Problem: find the pressure at which the change in volume per atom of AlN (wurtzite) reaches -2.570 % within 0.200 %. The change in volume per atom is calculated with r2SCAN+D4 in the unnamed code. Calculations are available only at the following settings: 3, 6, 9 and 12 GPa.

Starting at 12 GPa, the result is -4.990 %.

An extreme setting was used first and gave a value below the target. The search is thus confined to the settings on the opposite side, of which 9 GPa is taken next. It yields -3.850 %.

From the last two runs a linear estimate gives about 5.6 GPa, so the next run is at 6 GPa, the nearest setting to it. It returns -2.643 %.

The deviation from -2.570 % is within the tolerance. The search is complete after three runs.